For BP (zinc blende), the task is to find the strain along [001] under uniaxial stress at which the maximum zone-centre phonon frequency without LO shift comes to 855.1 cm⁻¹, give or take 0.6 cm⁻¹. The runs were done with HSE06 in the unnamed plane-wave code. One thing to be aware of is that the setting cannot be varied freely. Runs are possible at -2.4, -1.6, -0.8 and 0 % and at no other values.

The first run, at 0 %, gives 842.3 cm⁻¹. Starting at an extreme setting has a useful consequence here: the value was too low, so every remaining candidate lies on the same side. The next run used -0.8 % and returned 847.0 cm⁻¹. From the last two runs, a linear estimate gives about -2.18 %. Taking the nearest available setting, -2.4 %, the result is 854.7 cm⁻¹. This is close enough to the target of 855.1 cm⁻¹, and the search ends after three runs.